One at a time, 14 crystals of space group C2/m that contain carbon are calculated with SevenNet-l3i5 in SevenNet 0.13.0 until one has a Debye temperature of 659 K, within 10 K.

The mean atomic mass of each candidate is already known:

```json
[
  {"candidate": "Ti2WMoC4", "mean atomic mass (u)": 52.95},
  {"candidate": "Ta2Nb3C5", "mean atomic mass (u)": 70.07},
  {"candidate": "TaNbC2", "mean atomic mass (u)": 74.47},
  {"candidate": "Cr2Al2C3", "mean atomic mass (u)": 27.71},
  {"candidate": "Ti2TaVC4", "mean atomic mass (u)": 46.96},
  {"candidate": "Ti3CN2", "mean atomic mass (u)": 30.60},
  {"candidate": "Ti2Cr2C3", "mean atomic mass (u)": 33.68},
  {"candidate": "HfTiNb2C4", "mean atomic mass (u)": 57.53},
  {"candidate": "Mo6C5", "mean atomic mass (u)": 57.80},
  {"candidate": "ZrTiMo2C4", "mean atomic mass (u)": 47.38},
  {"candidate": "Hf4Ti4C5", "mean atomic mass (u)": 74.27},
  {"candidate": "Cr2Mo2C3", "mean atomic mass (u)": 47.42},
  {"candidate": "Ca4TeCI2", "mean atomic mass (u)": 69.22},
  {"candidate": "Zr3CN2", "mean atomic mass (u)": 52.28}
]
```

In earlier results for crystals of space group C2/m that contain carbon, mean atomic mass and Debye temperature mostly move in opposite directions, a higher mean atomic mass coming with lower values of Debye temperature. The next candidate is chosen accordingly.

1. The search starts with Zr3CN2: 609 K.
2. The value is too low, so ZrTiMo2C4 is tried next for its lower mean atomic mass of 47.38 u. It gives 659 K.

This crystal is the one looked for, found after two runs.